The task is to find, among 10 crystals of space group P6_3mc, one with a band gap of 1.143 eV, to within 0.200 eV. Each candidate needs its own AM05 calculation in SIESTA. All calculations use geometries relaxed beforehand with r2SCAN. The table gives the mean atomic mass, already known, for every candidate.

| candidate | mean atomic mass (u) |
|---|---|
| YAgSn | 105.16 |
| Ga2InP3 | 57.86 |
| HfSiO4 | 45.10 |
| SnSiO4 | 35.13 |
| TiSiO4 | 23.32 |
| TiSiC2 | 24.99 |
| HfSiC2 | 57.65 |
| ZrSiC2 | 35.83 |
| SiGeO4 | 27.45 |
| WMo3N4 | 65.96 |

Past results for crystals of space group P6_3mc guide the search. In these crystals a higher mean atomic mass mostly means a smaller band gap. First you compute SnSiO4 and get 2.938 eV. That is too high, so the next candidate has a higher mean atomic mass: Ga2InP3, with 57.86 u. It gives 0.933 eV. A straight line through the last two results puts the target at a mean atomic mass of about 55.48 u. Of the candidates left, HfSiC2 comes nearest with 57.65 u, and it gives 1.042 eV. The value is close enough to 1.143 eV, so this crystal is the answer.